We look for a minimum direct gap of 2.4 eV, to within 0.1 eV, among 9 crystals of three elements, calculating the candidates one by one with PBEsol in FLEUR MaX-R8.1. We took the crystal structures as relaxed beforehand with r2SCAN.

The mean atomic mass of each candidate is already known and is listed below.

```
candidate         mean atomic mass (u)
SrMgTe2 (R-3m)                   91.78
Pb6SeS5 (C2/m)                  123.54
K3ScCl6 (Fm-3m)                  37.50
Lu4Ti3O12 (R-3)                  54.50
BaCu2S2 (I4/mmm)                 65.71
MgSiP2 (I-42d)                   28.58
K2SnCl6 (Fm-3m)                  45.51
Ca2CdO3 (P-3m1)                  40.09
Li2PtH6 (Fm-3m)                  23.89
```

To choose the next candidate, we rely on a trend seen in earlier results for crystals of three elements: a higher mean atomic mass mostly comes with a smaller minimum direct gap.

Li2PtH6 goes first, with a minimum direct gap of 4.4 eV. Too high, so we move to a higher mean atomic mass and try BaCu2S2 (65.71 u). Its result is 0.4 eV. A straight line through the last two results puts the target at a mean atomic mass of about 44.80 u. Of the candidates left, K2SnCl6 comes nearest (45.51 u), and it gives 2.4 eV. This is the crystal we were looking for, and the search ends here.